**Search over share of O replaced by H for a target lattice parameter a of ZnO (rock salt)**

The lattice parameter a of ZnO (rock salt) was to be brought to 4.2947 Å, within 0.0010 Å, by choice of the share of O replaced by H. The runs used PBEsol in GPAW. The set of settings was fixed in advance at 0, 6.25, 12.5 and 25 %, so runs could be made at these values only.

At 0 %, the first run gave 4.2652 Å.

After the first run at an extreme setting gave a value that was too low, the search was limited to settings on one side. The result for 6.25 % was 4.2820 Å.

A linear estimate from the last two runs put the target at about 11.0 %. The run was made at 12.5 %, the nearest available, and gave 4.2848 Å.

The last step had gone the right way but not far enough, so the next run was made further on, at 25 %. It gave 4.2950 Å.

The result fell within the tolerance, and no further runs were needed.